Among 12 silicon-doped crystals that contain oxygen, we want one whose substitution energy comes to 2.84 eV, within 0.30 eV. The calculations use PBEsol in VASP, one candidate at a time.

Each candidate's distance to the site's neighbours is known from earlier calculations, as shown in this table:

\begin{tabular}{lrrr}
\hline
candidate & crystal structure & defect & mean distance to neighbours (Å) \\
\hline
Li2AlGaO4 & C2/m & Si-doped, cell of 32 atoms & 1.83 \\
BPO4 & I-4 & Si-doped, cell of 30 atoms & 1.62 \\
KPTeH2O3 & Cm & Si-doped, cell of 32 atoms & 1.65 \\
LiAlO2 & R-3m & Si-doped, −0.75\% biaxial strain in the (0001) plane, cell of 28 atoms & 1.95 \\
HfWO4 & Cmmm & Si-doped, cell of 24 atoms & 1.82 \\
AlGaIn2O6 & P-6m2 & Si-doped, cell of 40 atoms & 1.77 \\
Al3InO6 & R3 & Si-doped, cell of 40 atoms & 1.84 \\
GaInO3 & R3c & Si-doped, cell of 40 atoms & 1.84 \\
LiIO3 & P6\_3 & Si-doped, cell of 30 atoms & 1.58 \\
LiBO2 & I-42d & Si-doped, cell of 32 atoms & 1.72 \\
AlInO3 & R3c & Si-doped, cell of 40 atoms & 1.83 \\
ZnN2O6 & Pa-3 & Si-doped, cell of 36 atoms & 1.57 \\
\hline
\end{tabular}

Earlier results tell us something useful about silicon-doped crystals that contain oxygen: when the distance to the site's neighbours is larger, the substitution energy is mostly higher as well. This guides which candidate we pick. The first candidate is Si-doped ZnN2O6, which gives -3.56 eV. Since the result is too low, the next candidate should have a larger distance to the site's neighbours. We take Si-doped Li2AlGaO4 (1.83 Å) and get 0.81 eV. With a straight line through the last two results, the target should be at a distance to the site's neighbours of about 1.95 Å. Nearest to that among the rest is Si-doped LiAlO2, at 1.95 Å, which gives 5.19 eV. To bring the value down, we go to a crystal with a smaller distance to the site's neighbours: Si-doped Al3InO6, at 1.84 Å. This gives 2.90 eV. We have found our crystal, so the search is finished.